### Finding the biaxial strain in the (0001) plane that gives BaAl9Fe2 (P6/mmm) a target volume per atom

The aim is to find the biaxial strain in the (0001) plane that brings the volume per atom of BaAl9Fe2 (P6/mmm) to 17.641 Å³, with a tolerance of 0.020 Å³. Runs were done with PET-MAD-S 1.6 in UPET. Runs can only be performed at the following settings: -1.5, -1, -0.5 and 0 %.

A first calculation was made at 0 %, giving 17.985 Å³. The value so far is too high. Since stretching a crystal usually gives it more volume, the next run uses -1 %, which gives 17.761 Å³. A straight line through the last two runs reaches the target at about -1.54 %. The nearest available setting is -1.5 %, which gives 17.652 Å³. That lies within the tolerance, and no further runs were needed.